Calculations with AM05 in VASP are used to identify, among 11 crystals of space group C222, a crystal with a band gap of 4.47 eV, within 0.20 eV. Candidates are taken one at a time. The crystal structures were relaxed beforehand with PBE, a different method from the one used for these values.

Known values of the mean atomic mass for all candidates are given in the table.

```
candidate   mean atomic mass (u)
Ti3SnO8                       33
Si2GeS6                       36
AuHgPb8                      206
TiSi2O6                       22
Sc4GeSnTe8                    99
Si2SnO6                       30
HfSi2O6                       37
ZrSi2O6                       27
Si2CO6                        18
TiSn3O8                       44
CdAuPb8                      197
```

The choice was guided by a trend found in earlier results for crystals of space group C222: where the mean atomic mass is higher, the band gap is mostly smaller.

The search begins with Si2GeS6, which gives 1.26 eV. The value falls short of the target. The next candidate therefore has a lower mean atomic mass: Si2CO6, at 18 u, which gives 5.85 eV. A linear estimate based on the two most recent results suggests a mean atomic mass near 23 u. Calculated next is TiSi2O6, the nearest remaining at 22 u, giving 4.04 eV. The search ended without a result. On the evidence of the computed values and the rule that guided the selection, the sought crystal would have a mean atomic mass between 18 u and 22 u, but none of the remaining untried candidates falls within that range. The closest value obtained was that of TiSi2O6, at 4.04 eV.